Selection of a crystal of prescribed band gap from films that contain nitrogen

Which of 11 films that contain nitrogen has a band gap of 2.965 eV (tolerance 0.080 eV)? Candidates are evaluated sequentially with r2SCAN in VASP 6.6.1. Previously calculated mean nearest-neighbour distances for all candidates are as follows.

```
candidate         crystal structure    film  mean nearest-neighbour distance (Å)
Nb2VCN2(001)                 I4/mmm  13.4 Å                                2.087
InN(001)                  rock salt  11.6 Å                                2.319
Ge2SnN4(010)                 P2_1/m   8.0 Å                                1.836
TiAlN2(11-20)                  R-3m   4.3 Å                                2.018
AlB3P2N2(010)                    Cm   6.1 Å                                1.648
Al2GaB3N6(10-10)               P31m  12.8 Å                                1.605
Hf4NbC3N2(010)                 Imm2   4.5 Å                                2.180
Sr4CoCuN4(100)                 C2/m  18.6 Å                                2.092
ZrTi2CN2(110)                I4/mmm   8.8 Å                                2.084
YN(001)                   rock salt  12.3 Å                                2.375
GaAlN2(11-20)                  P3m1   4.7 Å                                1.842
```

Earlier results for films that contain nitrogen show that a larger mean nearest-neighbour distance mostly accompanies a smaller band gap. This trend guides the choice of candidates.

The first calculation, for ZrTi2CN2(110), yields 0.000 eV.

The value falls short of the target. Al2GaB3N6(10-10), whose mean nearest-neighbour distance is smaller at 1.605 Å, is calculated next. It gives 2.958 eV.

The crystal therefore matches the target of 2.965 eV within tolerance, after two runs.